The task is to find the biaxial strain in the (001) plane at which SiO2 (I-42d) has an effective hole mass of 3.90 mₑ, to within 0.07 mₑ. The calculations use PBEsol in VASP. Only the following settings are available for runs: -2, -1, 0, +1 and +2 %.

The first run, at 0 %, gives 3.07 mₑ.
The value is below the target. With only one run we do not yet know the direction, so we try -2 % and obtain 3.94 mₑ.
We have reached the target of 3.90 mₑ within the tolerance, which ends the search.
If we interpolate between the runs, we find that 3.90 mₑ itself would be reached near -1.91 %.